**Picking one of the crystals that contain selenium by its mean nearest-neighbour distance**

The aim is to find, among 10 crystals that contain selenium, one with a mean nearest-neighbour distance of 2.46 Å, to within 0.01 Å. Candidates are calculated one after another with PBE+D3(BJ), using GPAW 26.7.0.

For every candidate the mean atomic mass is known in advance. It is given in the table below.

| candidate | mean atomic mass (u) |
|---|---|
| Ga4In4Se5S3 (P3m1) | 76.8 |
| CdSe (WC type) | 95.7 |
| Pt4Te2Se3S3 (P3m1) | 114.1 |
| VSnSe2S2 (P-6m2) | 65.3 |
| TiNbSeS3 (P3m1) | 52.7 |
| TaMo3Se2S6 (P3m1) | 68.3 |
| HfTi4Se7S3 (P3m1) | 67.9 |
| P4TeSeO4 (C2/m) | 39.4 |
| W3MoTe4Se4 (Pmm2) | 122.8 |
| TiTaSe2S2 (P-6m2) | 75.1 |

For crystals that contain selenium, earlier results suggest that mean atomic mass and mean nearest-neighbour distance rise together: a higher mean atomic mass usually means a larger mean nearest-neighbour distance. This is how the candidates are chosen. The first candidate is W3MoTe4Se4, with a mean nearest-neighbour distance of 2.59 Å. The result is too high. We move to a crystal with a lower mean atomic mass, Pt4Te2Se3S3 (114.1 u), which gives 2.55 Å. A straight line through the last two results puts the target at a mean atomic mass of about 94.5 u. Of the crystals left, CdSe comes nearest, at 95.7 u, and gives 2.86 Å. The calculation for CdSe moved away from the target. The mean atomic mass does not decide everything, and the search continues from here. Since the value lies above the target, we take VSnSe2S2, whose mean atomic mass is lower at 65.3 u. Its result is 2.56 Å. Through the last two results a straight line suggests a mean atomic mass near 55.2 u. TiNbSeS3, at 52.7 u, is the nearest of the remaining candidates and gives 2.47 Å. This crystal is the one that was looked for, so the search stops here.